Calculations with AM05 in ABINIT are used to determine the pressure at which ZnS (zinc blende) has a band gap of 2.18 eV, to within 0.03 eV. It should be kept in mind that the calculations were restricted to 0, 3, 6, 9 and 12 GPa.

The first run, at 9 GPa, gives 2.58 eV. The value lies above the target. Since one run alone cannot show the direction, we try 3 GPa next and obtain 2.32 eV. A straight line through the last two runs reaches the target at about -0.2 GPa. The nearest available setting is 0 GPa, which gives 2.16 eV. The value falls within the tolerance, and the search stops here, having used three runs.